At which strain along [010] under uniaxial stress does the volume per atom of MnZnSb2O7 (C2) reach 14.890 Å³, within 0.009 Å³? Calculations with PBE in VASP 6.6.1 are used to answer this. Calculations are available at -1.6, -0.8, 0, +0.8 and +1.6 % and at no other settings.

The search opens with a run at 0 %, which gives 14.989 Å³. With the current result too high, the next step follows from the fact that stretching a crystal usually gives it more volume. That step is -1.6 %, and its value is 14.889 Å³. That is close enough to the target of 14.890 Å³, so no further run is needed. By interpolation between the runs, a value of exactly 14.890 Å³ lies at about -1.584 %.